We want to find the strain along [100] under uniaxial stress at which CoAuGe2 (Pmn2_1) has a volume per atom of 16.04 Å³, allowing 0.01 Å³ either way. Each run is a calculation with PBE in GPAW. Runs are available at -4.5, -3, -1.5 and 0 % and at no other settings.

To begin, we try −3 %. The result is 15.97 Å³.

Our current value is too low. Because stretching a crystal usually gives it more volume, the next run uses 0 %, and the result is 16.05 Å³. That result is close enough to 16.04 Å³, and we can stop.